Which of 9 crystals with the rock-salt structure has a Debye temperature of 307.1 K, within 20.0 K? Candidates are calculated one by one with MACE-MPA-0+D3(BJ) in MACE.

For all candidates, the mean atomic mass is available beforehand:

```
candidate,mean atomic mass (u)
BaO,77
MgS,28
CaO,28
CdS,72
MgTe,76
ZnO,41
SrO,52
CsF,76
RbF,52
```

In earlier results on crystals with the rock-salt structure, mean atomic masses and Debye temperatures mostly move in opposite directions: a higher mean atomic mass, a lower Debye temperature. That guides the choice.

To begin, SrO was calculated. It gives 445.5 K. To bring the value down, the next candidate has a higher mean atomic mass: CdS (72 u). It returns 294.2 K. The search ends here, after two runs. This crystal is the one sought.